For InAg6Sn (P4/mmm), we look for the biaxial strain in the (100) plane that brings the volume per atom to 19.25 Å³, within 0.01 Å³. Each setting is calculated with PBE, using VASP. Possible runs are restricted to the settings -1, 0, +1 and +2 %.

A first calculation at 0 % gives 19.21 Å³. The value so far is too low. Since stretching a crystal usually gives it more volume, the next setting should lie on the side that corrects this, so the next run uses +2 %. It gives 19.36 Å³. From the last two results, a straight line meets the target at roughly +0.5 %. The run at +1 %, the closest available, gives 19.27 Å³. The search ends without a match. The target 19.25 Å³ lies between the results for 0 % and +1 %, which are neighbouring settings, but neither result is within the tolerance. The closer one is +1 %, with 19.27 Å³. A straight line between the two results reaches the target at about +0.7 %.